Exercise: at which biaxial strain in the (0001) plane does the mean nearest-neighbour distance of YGa3In2N6 (P3m1) reach 2.0081 Å, within 0.0009 Å? We answer this with calculations using PBEsol in VASP. Calculations are available only at -1.5, -0.75, 0, +0.75 and +1.5 %.

The first setting is 0 %. The value there is 2.0033 Å.
The value so far is too low. We know that stretching a crystal usually moves its atoms apart. So the next setting is +1.5 %, on the side this points to. It gives 2.0127 Å.
Draw a straight line through the last two results. It meets the target near +0.77 %. We run at +0.75 %, the closest setting. The result is 2.0081 Å.
This value is close enough to the target of 2.0081 Å. The search stops here.